## Screening crystals of space group P-4m2 for a target minimum direct gap

Among 8 crystals of space group P-4m2, a crystal with a minimum direct gap of 1.086 eV, within 0.020 eV, was sought. Candidates were calculated one after another using WC in Elk. The geometries had been relaxed with a different method, r2SCAN, prior to these calculations.

Each candidate is listed below with its mean atomic mass, which was known before the search.

```
candidate    mean atomic mass (u)
ZrTiCo2As2                     68
ZrTiCo2Bi2                    112
ZrTiCo2Sb2                     83
ZnCdTe2                       108
ZrTiCo2P2                      53
YCuS2                          54
RbTiCuN2                       45
Al3AgAs2Se2                    62
```

In earlier results for crystals of space group P-4m2, a smaller minimum direct gap was mostly found where the mean atomic mass was higher. This trend guided the search. For the first candidate, ZnCdTe2, the calculated minimum direct gap was 0.691 eV. To bring the value up toward the target, ZrTiCo2As2 was taken next for its lower mean atomic mass of 68 u. The result was 1.351 eV. The last two results, joined by a straight line, suggested a mean atomic mass of about 84 u. The next run was therefore for ZrTiCo2Sb2, at 83 u, and gave 1.125 eV. The search ended without a match. Based on the results so far and the rule that guided the search, the wanted crystal was expected to have a mean atomic mass between 83 u and 108 u, but none of the untried candidates fell in that range. The closest result was that of ZrTiCo2Sb2, at 1.125 eV.